## The mean nearest-neighbour distance of LiZnP (half-Heusler) as a function of pressure

Calculations with r2SCAN in GPAW 26.7.0 serve to establish the pressure at which LiZnP (half-Heusler) attains a mean nearest-neighbour distance of 2.369 Å, within 0.005 Å. The available runs are restricted to the settings 0, 4, 8 and 12 GPa.

The initial run is made at 0 GPa and gives 2.471 Å.

As the current value is too high and pressure usually brings the atoms closer together, the search moves to 4 GPa. The result there is 2.429 Å.

Drawing a straight line through the two most recent results gives about 9.7 GPa for the target. The run at 8 GPa, the nearest available setting, gives 2.395 Å.

A straight line through the last two runs reaches the target at about 11.1 GPa. The nearest available setting is 12 GPa, which gives 2.366 Å.

This meets the target within the tolerance, and the search is concluded.